### Selecting from crystals that contain calcium by formation energy

Sought: a crystal among 12 crystals that contain calcium with a formation energy of -1.52 eV/atom, to within 0.10 eV/atom. Calculations use SevenNet-0 in SevenNet 0.13.0, one candidate after another. The following values of mean nearest-neighbour distance for the candidates come from earlier calculations.

```
candidate                  mean nearest-neighbour distance (Å)
Ca2LiRuO6 (I4/m)                                         2.019
CaAl2SnO6 (R32)                                          1.953
Ca3SnS (Pm-3m)                                           2.867
CaNbO3 (cubic perovskite)                                2.192
CaSn3 (Cu3Au type)                                       3.383
Sr2Ca4GeSnO2 (Cmmm)                                      2.628
CaLi4CdSi2 (R-3m)                                        2.693
Ba3CaTi4O12 (Im-3m)                                      2.164
CaCuSe2 (P4/mmm)                                         2.604
BaCaSn4Pb2O12 (P4/mmm)                                   2.231
SrCaRu2O6 (P4/mmm)                                       2.139
BaCaZr2O6 (Amm2)                                         2.180
```

Within crystals that contain calcium, mean nearest-neighbour distance and formation energy mostly rise together in earlier results, with a larger mean nearest-neighbour distance giving a higher formation energy. This guides which candidate comes next.

BaCaZr2O6 comes first. Its formation energy is -3.20 eV/atom.

Too low, so the search moves to a larger mean nearest-neighbour distance. Ca3SnS, at 2.867 Å, gives -1.14 eV/atom.

A linear estimate puts the target near a mean nearest-neighbour distance of 2.740 Å, so CaLi4CdSi2, the nearest remaining at 2.693 Å, comes next. The result is -0.24 eV/atom.

The result for CaLi4CdSi2 moved away from the target, against the rule of thumb, so mean nearest-neighbour distance is not all that counts. The search goes on. Since the value is too high, CaNbO3 follows, with its smaller mean nearest-neighbour distance of 2.192 Å. The result is -2.68 eV/atom.

Since the value is too low, Sr2Ca4GeSnO2 follows, with its larger mean nearest-neighbour distance of 2.628 Å. The result is -1.58 eV/atom.

This crystal meets the target within the tolerance, which ends the search.